### In2SbP (P-4m2): setting the lattice parameter a by changing the share of In replaced by Al

At which share of In replaced by Al does the lattice parameter a of In2SbP (P-4m2) reach 4.231 Å, within 0.010 Å? Calculations with PET-MAD-S 1.6 in UPET 0.3.1 answer this. Only the values 0, 25, 50, 75 and 100 % can be sampled in the calculations.

The search begins at 25 %, which gives 4.307 Å. Too high so far. To find the direction, a second run is made at 0 %, giving 4.371 Å. The last two runs, joined by a straight line, point to about 55 %. At 50 %, the nearest available setting, the result is 4.228 Å. The value is within the tolerance. No further runs are needed. The search took three runs.